To find which of 11 crystals that contain platinum has a longitudinal speed of sound of 4.4 km/s within 0.1 km/s, I calculated the candidates one by one with MACE-MPA-0 in MACE 0.3.16.

The table below gives the volume per atom of every candidate, taken from earlier calculations.

```
candidate,volume per atom (Å³)
Fe7NiPt8 (Cmmm),14.0
CdPtPb (half-Heusler),24.3
PtSb2 (Pa-3),23.4
Pd3PtS4 (Fmmm),19.3
MnCo5NiPt (Immm),11.9
PtRu5 (P-6m2),14.1
LaZnPt2 (P6_3/mmc),19.4
Cu4Pt (Immm),12.8
CoCu2Pt (P4mm),12.8
Ni4PtGe (P-6m2),12.4
Ni6PtSn (P4/mmm),12.6
```

In earlier results for crystals that contain platinum, the ones whose volume per atom is larger mostly have a longitudinal speed of sound that is lower. This trend, which I apply only within crystals that contain platinum, guided the choice. The first candidate is PtSb2, whose longitudinal speed of sound comes out as 3.9 km/s. The value is below the target. Moving to a smaller volume per atom, I calculated LaZnPt2, whose volume per atom is 19.4 Å³, and found 3.7 km/s. This does not follow the rule of thumb: LaZnPt2 lies further from the target. The volume per atom alone therefore does not decide the result, and I continued. Since the result falls short of the target, the next candidate has a smaller volume per atom. I took PtRu5 (14.1 Å³) and obtained 6.4 km/s. A linear estimate from the last two points gives a volume per atom of about 18.0 Å³, so I chose Pd3PtS4, whose volume per atom of 19.3 Å³ is the nearest among the remaining candidates. This gives 4.4 km/s. This crystal is therefore the one I was looking for.